The question is which of 9 crystals of four elements has a Debye temperature of 399.1 K, within 9.0 K. I calculated the Debye temperature with PBE in the unnamed plane-wave code, one candidate at a time. Here is the volume per atom for each candidate, taken from earlier calculations:

| candidate | structure | volume per atom (Å³) |
|---|---|---|
| ZrTiPb2O6 | I4mm | 14.570 |
| Na2LiBi3S6 | C2/m | 23.614 |
| Ba2SbPO6 | Fm-3m | 13.520 |
| AlGa5Sb2As4 | P1 | 25.649 |
| HfMoCN | P-3m1 | 11.504 |
| InBSbP | R3m | 22.338 |
| La2NiSnO6 | P2_1/c | 13.273 |
| LaZr2CuO6 | P4/mmm | 13.976 |
| Sr2ScVO6 | I4/m | 12.457 |

Earlier results for crystals of four elements show that a larger volume per atom mostly goes with a lower Debye temperature, so that's a useful guide for picking the next candidate. ZrTiPb2O6 comes first, at 239.5 K. That's below the target. Next is HfMoCN, whose volume per atom is smaller at 11.504 Å³, and it gives 527.3 K. The linear estimate from the last two results is a volume per atom of about 12.870 Å³. La2NiSnO6 comes closest among those left, with 13.273 Å³, and gives 402.9 K. This one meets the target of 399.1 K, so the search ends here after three runs.